## Thickness of a film with (11-20) faces and the band gap of AlBPN (P3m1)

This search determines the thickness of a film with (11-20) faces that brings the band gap of AlBPN (P3m1) to 1.673 eV (tolerance 0.020 eV). Each run is a PBEsol calculation in VASP. Crystal structures were taken from earlier PBE relaxations. Runs are available only at 6.3, 7.9, 9.5 and 11.1 Å.

At 9.5 Å, the starting point, the result is 1.551 eV.

Since the result lies below the target and the direction of change is not yet known, a second run follows at 7.9 Å: 1.665 eV. This is within the tolerance, and the search ends.